# A crystal with the wanted surface energy among films that contain indium

Using VASP with r2SCAN, candidates among 11 films that contain indium are calculated one by one until one has a surface energy of 0.84 J/m², within 0.02 J/m².

The table below gives the mean nearest-neighbour distance of the candidates as found in earlier calculations.

```
candidate,crystal structure,film,mean nearest-neighbour distance (Å)
AlGa2InP4(010),Cm,5.9 Å,2.3515
InN(001),rock salt,11.6 Å,2.3185
AlGa3InP5(11-20),R3m,7.8 Å,2.3497
InI(010),Cmcm,12.4 Å,3.2048
In2Pd(010),I4/mmm,9.1 Å,2.8187
InAg3(10-10),P-3m1,10.4 Å,2.8592
YSc2InN4(100),I4/mmm,4.6 Å,2.1929
InSb(11-20),wurtzite,6.9 Å,2.8254
YScInN3(010),Imm2,9.4 Å,2.2768
AlInAs2(10-10),P-3m1,10.0 Å,2.6381
In3SbAsP(010),Cm,4.4 Å,2.5691
```

Earlier results for films that contain indium show that those with a larger mean nearest-neighbour distance mostly have a lower surface energy. This guides the choice.

Beginning with In2Pd(010) gives 0.71 J/m². The result is below target. Next comes AlInAs2(10-10), whose mean nearest-neighbour distance is smaller at 2.6381 Å, and it gives 0.64 J/m². AlInAs2(10-10) does not fit the trend and moves the value away from the target. The mean nearest-neighbour distance cannot be the whole story. To bring the value up, AlGa2InP4(010) is chosen (mean nearest-neighbour distance 2.3515 Å, smaller). Result: 0.83 J/m². This is the crystal that was looked for, so the search stops here.